Target: a density of 6.683 g/cm³ (tolerance 0.007 g/cm³) for NbCoSe4 (P-6m2), to be reached by adjusting the biaxial strain in the (0001) plane. Method vdW-DF-C09, code SIESTA. Runs are possible at -1.5, -1, -0.5 and 0 % only.

Run 1, at 0 %: 6.641 g/cm³. Because stretching a crystal usually lowers its density, a value that is too low calls for a move toward -1 %. That run gives 6.728 g/cm³. The last two results, joined by a straight line, reach the target at about -0.48 %. At -0.5 %, the nearest available setting, the result is 6.686 g/cm³. This is within the tolerance, and the search ends after three runs.